ZrHfTi2Si4 (Pmmm): setting the lattice parameter c by pressure

For ZrHfTi2Si4 (Pmmm), the pressure is varied until the lattice parameter c reaches 7.596 Å, within 0.005 Å. Each value comes from PBEsol in VASP. The calculations can be run at 0, 3, 6 and 12 GPa and at no other settings.

The search begins at 0 GPa, with a result of 7.701 Å.

So far the result is too high. It is known that pressure usually shortens the lattice parameters, so 3 GPa is the next setting to try. It gives 7.673 Å.

From a linear estimate the target lies at about 11.3 GPa. Running at the nearest setting, 12 GPa, yields 7.598 Å.

This meets the target of 7.596 Å within tolerance, and the search ends after three runs in total.